At which thickness of a film with (001) faces does the band gap of TiO2 (I4_1/amd) come to 1.43 eV, to within 0.02 eV? We answer this question with PBE calculations in GPAW. The search is restricted to the settings at which runs can be performed, namely 4.9, 7.3, 9.7 and 12.1 Å.

A first calculation at 4.9 Å gives a value of 1.84 eV. The first run was made at the extreme setting, and the value obtained is too high. Only settings on one side remain, so 9.7 Å is taken next. It gives 1.48 eV.

Since the last step moved toward the target without reaching it, we continue to 12.1 Å, where the result is 1.43 eV. This lies within the tolerance of the target, and the search ends here after three runs.